## The volume per atom of RbNb2O5 (Cmmm) as a function of the biaxial strain in the (001) plane

Using CP2K 2026.2 with rev-vdW-DF2, we search for the biaxial strain in the (001) plane at which the volume per atom of RbNb2O5 (Cmmm) equals 12.714 Å³ to within 0.030 Å³. Keep in mind that runs are possible at -2.25, -1.5, -0.75 and 0 % and at no other settings.

We begin at 0 %, which gives 12.871 Å³. We know that stretching a crystal usually gives it more volume. With the current value too high, this points to -1.5 % as the next setting, and the run there gives 12.526 Å³. Fitting a straight line to the last two points, we expect the target at roughly -0.68 %. The closest available choice, -0.75 %, yields 12.698 Å³. This value is close enough to the target, so the search is finished.